## Al2B3N5 (C2): finding the biaxial strain in the (001) plane that gives a chosen minimum direct gap

I looked for the biaxial strain in the (001) plane at which Al2B3N5 (C2) has a minimum direct gap of 3.625 eV, allowing 0.010 eV either way, and used PBEsol in GPAW for every run. The settings are limited to -3, -1.5, 0, +1.5 and +3 %, so any run has to use one of them.

The search began at 0 %, with a result of 3.673 eV. The value is too high, and one run alone does not show the direction. A second run at +3 % gave 3.768 eV. Following a straight line through the last two runs leads to about -1.5 %. The nearest available setting, -1.5 %, gave 3.620 eV. Since this lies within the tolerance, no further runs were needed. The search took three runs in total.